For GeO2 (Pbcn), the shear strain between [001] and [010] was sought at which the maximum zone-centre phonon frequency without LO shift equalled 828.91 cm⁻¹ to within 0.40 cm⁻¹. The runs used r2SCAN in the unnamed plane-wave code. The workflow allowed runs at 0, +1.8, +3.6 and +5.4 % and at no other settings.

The first run, at 0 %, gave 820.69 cm⁻¹.

A value that was too low came from the first run, which had used the setting at the end of the range. The search therefore continued with +1.8 % on the only side left, and this run gave 821.69 cm⁻¹.

The direction was right but the distance too short, so +5.4 % was tried next and gave 828.81 cm⁻¹.

With the result within the tolerance around the target of 828.91 cm⁻¹, the search was complete after three runs.